Target: a volume per atom of 18.89 Å³ for SnO (Pmn2_1), with a tolerance of 0.02 Å³. We vary the biaxial strain in the (001) plane and calculate each case with r2SCAN+rVV10 in VASP. The available runs are at -2, -1, 0, +1 and +2 % only.

At +1 % the result is 18.99 Å³. We are too high at the moment. We know that stretching a crystal usually gives it more volume. That points to 0 %, which gives 18.89 Å³. That is within the tolerance, so the search stops here.